Task: find the biaxial strain in the (100) plane at which the effective hole mass of VAgSeO5 (Pbcm) reached 3.6 mₑ, within 0.1 mₑ. Calculations were run with PBEsol in Quantum ESPRESSO 7.5. Runs were possible only at -0.75, 0, +0.75 and +1.5 %.

The first run, at −0.75 %, gave 2.8 mₑ. The result of the first run, made at an end of the range of settings, was too low. That left only the settings on one side. 0 % was tried next and gave 3.2 mₑ.

From a straight line through the last two points, the target lay at about +0.75 %. At +0.75 %, the nearest available setting, the result was 3.6 mₑ. The search ended here, since the result was inside the tolerance. Total: three runs.